This search concerns 10 point defects in crystals that contain antimony, of which one with a defect formation energy within 0.05 eV of 4.40 eV is to be found. Each candidate is evaluated separately in Quantum ESPRESSO 7.5 with PBE+D3(BJ).

The table below lists the outward shift of the neighbours of the candidates, as determined in earlier calculations.

```
candidate   crystal structure                                       defect  mean outward shift of neighbours (Å)
In2BiSb                  P4mm          Bi-on-In antisite, cell of 32 atoms                                   0.0
BiSbTe2Se                 R3m          Sb-on-Se antisite, cell of 35 atoms                                   0.0
LiSbBr4                  R-3m          Sb-on-Li antisite, cell of 24 atoms                                   0.0
Sb2Se3                   R-3m   Se vacancy (3-fold site), cell of 34 atoms                                  −0.1
BiSb3Te6                  R3m   Te vacancy (site 6 of 6), cell of 29 atoms                                  −0.2
Bi2SbTe3                 P3m1   Sb vacancy (site 2 of 2), cell of 35 atoms                                  −0.1
SbOF                     Pnma                  F vacancy, cell of 23 atoms                                  −0.4
BiSbTe3                  R-3m  Te vacancy (next to 6 Sb), cell of 29 atoms                                  −0.1
Bi5SbTe5Se               P3m1   Te vacancy (site 1 of 5), cell of 35 atoms                                  −0.1
AlCuSb2Te5               P3m1   Sb vacancy (site 1 of 2), cell of 35 atoms                                  −0.1
```

The choice of candidates is guided by earlier results for point defects in crystals that contain antimony, in which a larger outward shift of the neighbours mostly goes with a lower defect formation energy.

1. Starting with the Te vacancy in Bi5SbTe5Se, a value of 1.72 eV was obtained.
2. As the last result is too low, the F vacancy in SbOF, with a smaller outward shift of the neighbours (−0.4 Å), was calculated next and gave 4.37 eV.

This is within the tolerance of the target, so this crystal is the one sought, and the search was ended after two runs.